Locating a required effective hole mass among crystals of space group Cm

The question is which of 8 crystals of space group Cm reaches an effective hole mass of 0.34 mₑ to within 0.03 mₑ. Candidates are calculated one after another with r2SCAN in the unnamed code. The crystal structures had been relaxed beforehand with PBE. Earlier calculations give the following values of minimum direct gap for the candidates.

| candidate | minimum direct gap (eV) |
|---|---|
| TiSiC2 | 1.220 |
| GaAlAs2 | 1.284 |
| Lu2TaPO8 | 3.795 |
| In8TeSeS6 | 1.801 |
| Al5Sb2As2P | 1.446 |
| Sc3AlGa2N6 | 2.857 |
| Si2SnC3 | 1.628 |
| Ga2In3As2P3 | 0.603 |

For crystals of space group Cm, previous results show that the effective hole mass is mostly larger where the minimum direct gap is larger. The next candidate is chosen with this in mind.

The calculation of GaAlAs2, as first candidate, yields 0.21 mₑ. Too low. Moving to a larger minimum direct gap, the search takes Si2SnC3, whose minimum direct gap is 1.628 eV, and obtains 0.44 mₑ. On a linear estimate the target corresponds to a minimum direct gap of about 1.478 eV. Among those left, Al5Sb2As2P lies closest with 1.446 eV. Its result is 0.35 mₑ. The crystal sought has thus been found, and the search is complete.